# Finding the biaxial strain in the (010) plane that gives MgWO4 (P2/c) a chosen minimum direct gap

At which biaxial strain in the (010) plane does the minimum direct gap of MgWO4 (P2/c) reach 3.77 eV, to within 0.01 eV? Calculations with r2SCAN in GPAW 26.7.0 answer the question. The available runs cover -3, -2, -1 and 0 % and nothing in between.

The first run, at −2 %, gives 3.72 eV.

That is too low, and a single run does not show which way to go, so a second run follows at −1 %. It gives 3.77 eV. This lies close enough to the target to end the search.